Among 11 crystals that contain scandium, one with a minimum direct gap of 4.849 eV ± 0.200 eV is sought. Each candidate is calculated in turn, using WC in GPAW. Earlier calculations give the following values of mean nearest-neighbour distance for the candidates.

| candidate | structure | mean nearest-neighbour distance (Å) |
|---|---|---|
| Rb2KScF6 | Fm-3m | 2.2957 |
| ScNiBi | half-Heusler | 2.6710 |
| ScAlO3 | R3c | 1.9162 |
| ScNiSb | half-Heusler | 2.6128 |
| Sc3AgAs2Se2 | P-4m2 | 2.5860 |
| ScBO3 | R-3c | 1.5291 |
| ScAlGa2N4 | P3m1 | 1.9587 |
| ScTaO4 | I-4m2 | 1.9911 |
| ScAlN2 | R-3m | 2.1121 |
| Sc3C2I | P-3m1 | 2.4106 |
| ScAgS2 | P3m1 | 2.4800 |

Earlier results for crystals that contain scandium show that those with a larger mean nearest-neighbour distance mostly have a smaller minimum direct gap. This guides the choice of candidates. ScAgS2 is calculated first: 1.861 eV. That is too low. Next comes a crystal with a smaller mean nearest-neighbour distance: ScAlO3, at 1.9162 Å. It gives 4.848 eV. This is the crystal that was sought. The search ends.